This search covers 12 crystals that contain carbon. The target is a maximum zone-centre phonon frequency without LO shift of 584.97 cm⁻¹, within 10.00 cm⁻¹, calculated with PBEsol in VASP 6.6.1 for one candidate at a time. For all candidates the mean atomic mass is known in advance, as listed here.

```
candidate	structure	mean atomic mass (u)
Al2TeC	I-42d	48.4
Zr2TaC2N	P-3m1	66.9
Nb2WCN2	Amm2	68.3
Si7PbC8	Pm	31.2
Hf3MoC4	Pm-3m	84.9
Lu3AlC	Pm-3m	112.8
HfTaC2	P4/mmm	95.9
ZnCS3	R-3c	34.7
Ta2WCN2	P3m1	97.6
Hf2TaC3	P-3m1	95.7
VMoC	P3m1	53.0
HfSi4C5	I-4	35.1
```

Among crystals that contain carbon, a higher mean atomic mass has in earlier results mostly gone with a lower maximum zone-centre phonon frequency without LO shift. The search makes use of this.

1. The calculation for Al2TeC, the first candidate, gives a maximum zone-centre phonon frequency without LO shift of 721.89 cm⁻¹.
2. Since the result is too high, Nb2WCN2 is chosen next for its higher mean atomic mass of 68.3 u. The result is 651.89 cm⁻¹.
3. Drawing a straight line through the two latest results gives a mean atomic mass of about 87.3 u. Hf3MoC4, with 84.9 u, is closest among those left and yields 590.57 cm⁻¹.

The crystal therefore meets the requirement, and the search stops after three runs.